Progress on finding the pressure that gives Y2O3 (P-3m1) the wanted density

At what pressure does the density of Y2O3 (P-3m1) come to 5.48 g/cm³, within 0.02 g/cm³? To answer this, we ran calculations with SevenNet-0 in SevenNet at a sequence of settings. Our runs are restricted to 0, 2.5, 5 and 10 GPa, which means any answer must come from among these points.

A first run at 10 GPa yielded 5.75 g/cm³. Since pressure raises the density, and the value found so far was too high, the search shifted to 5 GPa, where the result was 5.58 g/cm³.

Following a straight line through the previous two results, we expected to meet the target at about 2.1 GPa. The closest available setting, 2.5 GPa, gave 5.48 g/cm³. This lies within the tolerance, so the search ended here after three runs.